The aim of this search is to find which of 12 caesium-doped crystals has a gap between filled and empty levels of 1.955 eV, within 0.200 eV. The gap between filled and empty levels is calculated for one candidate at a time with PBE in VASP 6.6.1. For each candidate, the change in volume per atom has been determined in earlier calculations. These values are as follows.

```
candidate   crystal structure                                                                defect  change in volume (%)
RbLuSe2                  R-3m                                            Cs-doped, cell of 28 atoms                 0.984
RbScCdN2                P-4m2                                            Cs-doped, cell of 30 atoms                 0.958
BaMg2Bi2                P-3m1                                            Cs-doped, cell of 30 atoms                 1.499
BaTiO3                    R3m  Cs-doped, −1.6% biaxial strain in the (0001) plane, cell of 35 atoms                 0.638
Ba2SrZr3O9              P-3m1                                            Cs-doped, cell of 30 atoms                 0.877
KNaTiF6                 F-43m                                            Cs-doped, cell of 36 atoms                 2.563
BaSrO2                 P4/mmm                                            Cs-doped, cell of 32 atoms                 0.817
K2MgZnF6                Fm-3m                                            Cs-doped, cell of 30 atoms                 2.342
K2AgAs                   Cmcm                                            Cs-doped, cell of 32 atoms                 1.710
Ba2ZrHfO6               Fm-3m                                            Cs-doped, cell of 40 atoms                 0.603
KNbSO2                   P4mm                                            Cs-doped, cell of 30 atoms                 2.890
RbNaH2                 P4/mmm                                            Cs-doped, cell of 32 atoms                 2.264
```

Earlier results for caesium-doped crystals show that those with a larger change in volume per atom mostly have a larger gap between filled and empty levels, and this guides the choice of candidates. The first candidate is Cs-doped BaMg2Bi2, whose gap between filled and empty levels comes out as 0.000 eV. The last result is too low, so a crystal with a larger change in volume per atom was taken next: Cs-doped K2MgZnF6, with a change in volume per atom of 2.342 %. It gave 5.398 eV. A straight line through the last two results places the target at a change in volume per atom of about 1.804 %. Of the remaining candidates, Cs-doped K2AgAs comes nearest, at 1.710 %, and it gave 1.037 eV. Because the result is too low, a candidate with a larger change in volume per atom followed, namely Cs-doped RbNaH2 with 2.264 %. The calculated value is 1.918 eV. This crystal meets the requirement, and the search is accordingly closed.